**Which pressure gives Al2PN (P-6m2) the wanted lattice parameter a**

The question is at which pressure the lattice parameter a of Al2PN (P-6m2) reaches 3.600 Å, within 0.001 Å. I answered it with PET-MAD-S 1.6+D3(BJ) calculations in UPET 0.3.1. The setup allows runs at 0, 2, 4 and 6 GPa and at no other settings.

Starting at 0 GPa gives 3.611 Å.

The value so far is too high. Since pressure usually shortens the lattice parameters, the next run was 4 GPa, which gave 3.600 Å. That is within the tolerance of the target, so the search ends here.